# Progress on finding the biaxial strain in the (100) plane that gives Hf3SiO8 (Immm) the wanted volume per atom

For Hf3SiO8 (Immm) we set out to find the biaxial strain in the (100) plane at which its volume per atom reaches 11.06 Å³, within 0.02 Å³, by calculation with PBEsol in VASP 6.6.1. The calculations could only be carried out at -2.25, -1.5, -0.75 and 0 %, so the answer has to be read from these settings.

The first run, at 0 %, gave 11.17 Å³.
The value obtained so far was too high, and since stretching a crystal usually gives it more volume, the search moved to -0.75 %, which gave 11.05 Å³.
Since this is within the tolerance, the search was complete.
Interpolating between the runs, we estimate that exactly 11.06 Å³ would be reached at about -0.688 %.